Mean nearest-neighbour distance of Zr4Ti2NbN7 (R-3m) as a function of biaxial strain in the (0001) plane

Calculations with VASP at the PBE level are used to find the biaxial strain in the (0001) plane at which Zr4Ti2NbN7 (R-3m) has a mean nearest-neighbour distance of 2.236 Å ± 0.001 Å. No runs are provided outside the set -1, -0.5, 0, +0.5 and +1 %.

The first run, at 0 %, gives 2.227 Å.

The current value is too low. Since stretching a crystal usually moves its atoms apart, the next setting is +1 %, which gives 2.236 Å.

This is within the tolerance, and the search ends.